Exercise: find the pressure for which the lattice parameter a of SrF2 (fluorite) equals 5.5857 Å to within 0.0200 Å. We use SCAN, as implemented in GPAW. Runs are possible only at the settings 0, 5, 10, 15 and 20 GPa.

Start with a run at 0 GPa. This gives 5.7821 Å.

Physics helps here: pressure usually shortens the lattice parameters. The current value is too high. So we move to 10 GPa. Its result is 5.5830 Å. The result agrees with the target 5.5857 Å within the tolerance. We stop after two runs.